### Setting the transverse speed of sound of AgTe3 (Im-3m) by variation of share of Te replaced by Se

For AgTe3 (Im-3m), the share of Te replaced by Se was sought at which the transverse speed of sound equalled 1.957 km/s to within 0.040 km/s. The transverse speed of sound was calculated with MACE-MPA-0 using MACE 0.3.16. No settings other than 0, 33.3, 66.7 and 100 % could be used for the runs.

Starting at 0 %, the calculation gave a value of 1.661 km/s. Since the first run already lay at an end of the range and fell below the target, the remaining choices lay on a single side. The search moved to 33.3 %, where the result was 1.684 km/s. Continuing in the same direction, the next calculation was carried out at 66.7 % and gave 1.833 km/s. Drawing a straight line through the two most recent results gave an estimate of about 94 %. At 100 %, the nearest setting available, the value was 2.033 km/s. The search therefore found no suitable setting. Of the two neighbouring settings 66.7 % and 100 %, whose results lay on either side of the target of 1.957 km/s, 100 % was closer, with 2.033 km/s. Linear interpolation gave an estimate of about 87 %.